Take 12 point defects in crystals that contain cadmium. We look for a change in volume per atom of 0.638 %, with a tolerance of 0.050 %. We calculate one crystal after another with SevenNet-0+D3(BJ) in SevenNet 0.13.0.

Earlier calculations already give the distance to the site's neighbours for each candidate. The table shows them.

| candidate | crystal structure | defect | mean distance to neighbours (Å) |
|---|---|---|---|
| MgZn2CdO4 | Pm | 12.5% Cu | 2.043 |
| Zn3CdSe4 | Pmm2 | Br-doped, +1.2% biaxial strain in the (100) plane, cell of 32 atoms | 2.708 |
| ZnCdTe2 | P-4m2 | 12.5% In, −2% biaxial strain in the (001) plane | 2.838 |
| CdSbO3 | R3 | Al-doped, cell of 40 atoms | 2.015 |
| Al2CdS4 | I-4 | Zn-doped, cell of 35 atoms | 2.333 |
| CdHgSeS | R3m | Sb-doped, −1.5% biaxial strain in the (0001) plane, cell of 28 atoms | 2.662 |
| ZnCdTeSe | Pmm2 | As-doped, cell of 32 atoms | 2.491 |
| CdCl2 | R-3m | In-doped, cell of 36 atoms | 2.574 |
| CdS | Imm2 | 6.25% As, +0.75% biaxial strain in the (110) plane | 2.586 |
| In2CdSnO6 | P-3m1 | 12.5% Hg | 2.346 |
| Cd6Se5S | Cm | 20% Cl | 2.740 |
| In2CdSe4 | Aem2 | 12.5% Sn | 2.620 |

For point defects in crystals that contain cadmium, a larger distance to the site's neighbours mostly goes with a larger change in volume per atom. That is what earlier results show. So it guides which candidate we pick.

Take Zn-doped Al2CdS4 first. It gives -0.003 %.

The result is too low, so the next distance to the site's neighbours should be larger. As-doped ZnCdTeSe has 2.491 Å. It gives -0.005 %.

The result for As-doped ZnCdTeSe moved away from the target. That goes against the rule of thumb. So the distance to the site's neighbours is not all that matters. We fell short. So we pick CdS with 6.25% As, which has a larger distance to the site's neighbours of 2.586 Å. The result is 0.627 %.

This is close enough to 0.638 %. So this crystal is the one we wanted.